**Searching gallium vacancies for a target defect formation energy**

This record asks which of 11 gallium vacancies has a defect formation energy of 2.26 eV, to within 0.20 eV. The defect formation energy is calculated for one candidate at a time with MACE-MPA-0 in MACE. The table below lists the outward shift of the neighbours of each candidate, taken from earlier calculations.

| candidate | crystal structure | defect | mean outward shift of neighbours (Å) |
|---|---|---|---|
| AlGa2In3N6 | Cm | Ga vacancy (site 1 of 2), cell of 35 atoms | 0.223 |
| Ga4InP5 | R3m | Ga vacancy (site 3 of 4), cell of 29 atoms | -0.109 |
| MgAlGaO4 | R3m | Ga vacancy, cell of 27 atoms | 0.198 |
| Mg2GaNi3 | R-3m | Ga vacancy, cell of 23 atoms | -0.013 |
| GaInCuO4 | R3m | Ga vacancy, cell of 27 atoms | 0.198 |
| AlGa3AsP3 | P3m1 | Ga vacancy (next to 3 As and 1 P), cell of 31 atoms | -0.291 |
| AlGaCu2O4 | P-3m1 | Ga vacancy, cell of 31 atoms | 0.106 |
| AlGa2AsP2 | P3m1 | Ga vacancy (next to 4 P), cell of 23 atoms | -0.138 |
| Mg2VGaP4 | I-4 | Ga vacancy, cell of 31 atoms | -0.746 |
| AlGa2As3 | Cm | Ga vacancy (site 1 of 2), −1.6% biaxial strain in the (10-10) plane, cell of 23 atoms | -0.279 |
| AlGa3In2P6 | Cm | Ga vacancy (site 3 of 3), cell of 23 atoms | -0.164 |

Earlier work on gallium vacancies suggests that their outward shifts of the neighbours and defect formation energies mostly rise together, a larger outward shift of the neighbours going with a higher defect formation energy. That guided the selection here.

The Ga vacancy in AlGa2As3 is calculated first and gives 2.56 eV.

To bring the value down, a candidate with a smaller outward shift of the neighbours is needed. The Ga vacancy in AlGa3AsP3, whose outward shift of the neighbours is -0.291 Å, gives 2.73 eV.

Contrary to the rule of thumb, the Ga vacancy in AlGa3AsP3 ended up further from the target. Evidently outward shift of the neighbours is not all that counts. The search goes on. To bring the value down, a candidate with a smaller outward shift of the neighbours is needed. The Ga vacancy in Mg2VGaP4, whose outward shift of the neighbours is -0.746 Å, gives 2.14 eV.

As this is close enough to the target of 2.26 eV, no further crystals were examined.